Finding the isotropic strain that gives BeSe (zinc blende) a set volume per atom

Unnamed-code calculations with PBE guide the search. The target is a volume per atom of 16.58 Å³ for BeSe (zinc blende), within 0.30 Å³. We vary the isotropic strain. The runs exist for -4.88, -1.56, 0 and +4.89 %, and for no other settings.

We begin with 0 %. This gives 17.35 Å³. Here a stretched lattice has more volume per atom. Our result is too high, so −1.56 % is the sensible next step. It yields 16.55 Å³. We are within the tolerance now, and the search stops after two runs. To hit 16.58 Å³ exactly, the setting would be about −1.50 %, by interpolation between the runs.